The task is to pick out, from 13 crystals of space group Cmmm that contain tin, a crystal whose density of states near the Fermi level is 0.618 states/eV per atom within 0.030 states/eV per atom. Candidates are run one after another with PBEsol in GPAW.

Earlier calculations already give the volume per atom of every candidate. Listed below.

| candidate | volume per atom (Å³) |
|---|---|
| FeNi2Sn3 | 16.69 |
| InCu2Sn | 17.31 |
| VSnS4 | 20.20 |
| FeCo2Sn3 | 16.62 |
| HfSnS4 | 22.56 |
| HfSnSe4 | 26.29 |
| FeSnH2 | 10.04 |
| Al3Sn | 19.16 |
| TiSnS4 | 20.99 |
| ZrSnS4 | 22.74 |
| FeIr2Sn3 | 18.83 |
| CuSn2 | 21.53 |
| Sn | 27.68 |

Past results for crystals of space group Cmmm that contain tin: where the volume per atom is larger, the density of states near the Fermi level is mostly lower. Choosing candidates on that basis.

Run 1: FeCo2Sn3, with a density of states near the Fermi level of 1.043 states/eV per atom.

Since the last result is too high, tried ZrSnS4 (a larger volume per atom, 22.74 Å³) and got 0.087 states/eV per atom.

Linear estimate from the last two results: target near a volume per atom of 19.34 Å³. Closest remaining candidate is Al3Sn (19.16 Å³). Result: 0.458 states/eV per atom.

The last two results, joined by a straight line, meet the target at a volume per atom of about 17.62 Å³. Of the remaining crystals, InCu2Sn (17.31 Å³) is closest. It gives 0.339 states/eV per atom.

The result for InCu2Sn runs counter to the rule and away from the target, which shows the volume per atom is not all that matters. The search goes on. Going to a smaller volume per atom because the value is too low: FeNi2Sn3, volume per atom 16.69 Å³, result 0.614 states/eV per atom.

This is the crystal sought (target 0.618 states/eV per atom). Search stopped after five runs.